Among 9 films with (001) faces, one with an ionisation energy of 4.8 eV (tolerance 0.2 eV) is sought. Candidates are calculated one after the other with revTPSS in VASP 6.6.1. The crystal structures used here had been relaxed beforehand with PBE. The table below gives the band gap of the candidates, as obtained in earlier calculations.

| candidate | crystal structure | film | band gap (eV) |
|---|---|---|---|
| ZrTiO4(001) | P2_1 | 10.3 Å | 2.760 |
| LiAlO2(001) | P4_12_12 | 9.4 Å | 3.933 |
| MgO(001) | Pm-3n | 9.4 Å | 0.863 |
| AlBiO3(001) | C2/m | 13.5 Å | 1.661 |
| LuScO3(001) | – | 12 Å, O at the surface | 4.054 |
| Si3Ge(001) | Cmcm | 7.8 Å, H-capped | 1.229 |
| MgF2(001) | rutile | 6.2 Å | 6.502 |
| TiGe2O6(001) | C2 | 17.6 Å | 4.156 |
| Lu2Sc2SeO5(001) | – | 12 Å, Se at the surface | 0.527 |

The choice of candidates is guided by earlier results for films with (001) faces, in which a larger band gap mostly came with a higher ionisation energy.

The first candidate is TiGe2O6(001), and its ionisation energy comes out as 8.2 eV.

This is too high, so a crystal with a smaller band gap is next: Lu2Sc2SeO5(001), whose band gap is 0.527 eV. It gives 4.9 eV.

This crystal therefore meets the requirement, which completes the search.